At what biaxial strain in the (001) plane does the minimum direct gap of V2AuSbO7 (C2) come to 1.85 eV, within 0.01 eV? To answer this, we ran calculations with PBEsol in VASP 6.6.1 at a sequence of settings. Only the settings -1.5, 0, +1.5 and +3 % were available for runs, and no values between them have been computed.

A first run at +1.5 % yielded 1.92 eV. Since the value was above the target and one run alone gave no indication of direction, we tried +3 % next and obtained 1.99 eV. Following a straight line through the previous two results, we expected to meet the target at about 0.0 %. The closest available setting, 0 %, gave 1.85 eV. This lies within the tolerance, so the search ended here after three runs.